The task is to find the biaxial strain in its plane that gives GeSeS (single layer) a minimum optical phonon frequency of 118.4 cm⁻¹. The result may differ from the target by 0.3 cm⁻¹. Each run uses MACE-MPA-0 in MACE 0.3.16. Calculations are available only at -3, -1.5, 0, +1.5 and +3 %.

The first run is at 0 %. It gives 122.9 cm⁻¹.

This is too high. With one run, the right direction is unknown. The second run uses +1.5 %. Its result is 119.3 cm⁻¹.

The direction was right, but the step was too short. We go further, to +3 %. This gives 118.5 cm⁻¹.

The result lies within the tolerance. The search took three runs in total.